## Search over biaxial strain in the (0001) plane for a target density in Zr3N (R-3c)

The following runs, performed with PBEsol in the unnamed code, seek the biaxial strain in the (0001) plane that brings the density of Zr3N (R-3c) to 6.878 g/cm³, with a tolerance of 0.009 g/cm³. Calculations are available only at the following settings: -2.25, -1.5, -0.75 and 0 %.

The search begins at 0 %, where the result is 6.760 g/cm³. So far the result is too low. It is known that stretching a crystal usually lowers its density. The search therefore moves to -1.5 %, which yields 6.879 g/cm³. With this result inside the tolerance, the search is complete after two runs. An interpolation between the calculated points places the exact value of 6.878 g/cm³ at roughly -1.487 %.